Among 15 crystals of two elements, we look for a band gap of 1.946 eV, with a tolerance of 0.200 eV. The band gap is calculated with PBE in ABINIT, one crystal after another. The structures used here come from an earlier relaxation with PBEsol. The known mean atomic mass of each candidate is given in the following table.

| candidate | mean atomic mass (u) |
|---|---|
| WS2 (P4_2/mnm) | 82.7 |
| MgSe (wurtzite) | 51.6 |
| CO2 (P6_222) | 14.7 |
| CdSe (rock salt) | 95.7 |
| ScN (P6_3/mmc) | 29.5 |
| RuGe (NiAs type) | 86.8 |
| ZrS (rock salt) | 61.6 |
| TaAl (P4/mmm) | 104.0 |
| BAs (zinc blende) | 42.9 |
| AlP (wurtzite) | 29.0 |
| PbSe (rock salt) | 143.1 |
| SiSn (P6_3/mmc) | 73.4 |
| TiSe (Pnma) | 63.4 |
| MgO (rock salt) | 20.2 |
| CoSi (P2_13) | 43.5 |

Among crystals of two elements, a higher mean atomic mass has in earlier results mostly gone with a smaller band gap, and we use this to pick the next candidate.

1. We start with WS2, which gives 0.000 eV.
2. Too low, so we pick a lower mean atomic mass. For CoSi, with 43.5 u, we get 0.000 eV.
3. The result is below the target. Next is CO2, with a lower mean atomic mass of 14.7 u, which gives 6.278 eV.
4. Linear estimation from the last two results points to a mean atomic mass of about 34.6 u. Next is ScN, closest at 29.5 u, giving 0.419 eV.
5. A linear estimate from the last two results places the target near a mean atomic mass of 25.6 u. The closest remaining candidate is AlP, with 29.0 u. It gives 1.944 eV.

This crystal meets the target of 1.946 eV, so the search stops after five runs.